**The mean nearest-neighbour distance of Nb (bcc) as a function of share of Nb replaced by Ta**

Using PBE in GPAW 26.7.0, we looked for the share of Nb replaced by Ta at which the mean nearest-neighbour distance of Nb (bcc) comes to 2.8681 Å, allowing a deviation of 0.0006 Å. Calculations are available only at 0, 25, 50, 75 and 100 %, so the answer is limited to these settings.

A first calculation at 0 % yields 2.8626 Å. With the first run at an extreme setting giving too low a value, there was only one way to go, and 25 % was run next, giving 2.8656 Å. A linear estimate from the last two runs points to about 46 %. We used 50 %, as near to this as possible, and found 2.8683 Å. The result falls within the tolerance, so no further runs are needed. In total the search took three runs.